Finding the biaxial strain in the (001) plane at which SrTiZnNi2 (Amm2) reaches a target in-plane stress

The in-plane stress of SrTiZnNi2 (Amm2) should come to 1.2 GPa, within 0.1 GPa. Calculations in VASP with r2SCAN show at which biaxial strain in the (001) plane this happens. Runs are possible only at -2, -1, +1 and +2 %.

Starting at +1 %, the calculation returns 0.7 GPa. With the value too low, the search turns to +2 %, because more stretching needs more tensile stress. The run gives 1.3 GPa.

The result is close enough to the target of 1.2 GPa. The search stops here. Between the runs, an interpolation puts exactly 1.2 GPa at about +1.83 %.